### Biaxial strain in the (001) plane required for a given density of FeNiB (Ima2)

The aim is to find the biaxial strain in the (001) plane at which FeNiB (Ima2) has a density of 7.496 g/cm³, within 0.020 g/cm³. The density is calculated with PBE in SIESTA 5.4.2. The available settings are restricted to 0, +1.2, +2.4 and +3.6 %.

Run 1 is made at +1.2 %. Result: 7.589 g/cm³. The current value is too high. Since stretching a crystal usually lowers its density, the next run moves to +3.6 %, which gives 7.379 g/cm³. By a linear estimate through the last two points, the target lies at about +2.3 %. The next run uses +2.4 % and yields 7.498 g/cm³. The result matches 7.496 g/cm³ within the tolerance. The search ends here.